**Finding the strain along [1-100] under uniaxial stress that gives ZrAl4C4 (P-3m1) the wanted mean nearest-neighbour distance**

Calculations with UPET at the PET-MAD-S 1.6 level are employed to determine the strain along [1-100] under uniaxial stress at which the mean nearest-neighbour distance of ZrAl4C4 (P-3m1) equals 2.0385 Å within 0.0010 Å. In practice this question can only be addressed at -2, -1, 0, +1 and +2 %, since these are the only settings at which runs are possible.

The opening run is made at 0 % and returns 2.0426 Å. The result so far was too high, and since stretching a crystal usually moves its atoms apart, the next run used -2 %, which gave 2.0284 Å. Linear estimation from the two most recent results places the target near -0.6 %. The closest setting on offer is -1 %, where the result is 2.0357 Å. The search ended without a suitable setting. The target of 2.0385 Å lies between the results for -1 % and 0 %, which are neighbours among the available settings, but neither falls within the tolerance. The closer of the two is -1 %, with 2.0357 Å, and a straight line between the two results reaches the target at about -0.6 %.